The aim here is to find the biaxial strain in the (0001) plane that gives TiAlMoC (P-3m1) a density of 5.639 g/cm³, within 0.010 g/cm³. All runs use PBEsol, in GPAW 26.7.0. Runs are available only at 0, +1, +2 and +3 %.

Starting at 0 %, the value is 5.706 g/cm³. The next run uses +2 % and gives 5.558 g/cm³. This choice follows from the last result, which was too high, and from the fact that stretching a crystal usually lowers its density.

A straight line through the last two runs reaches the target at about +0.9 %. The nearest setting available is +1 %. It gives 5.632 g/cm³. That is within the tolerance, so no further run is needed.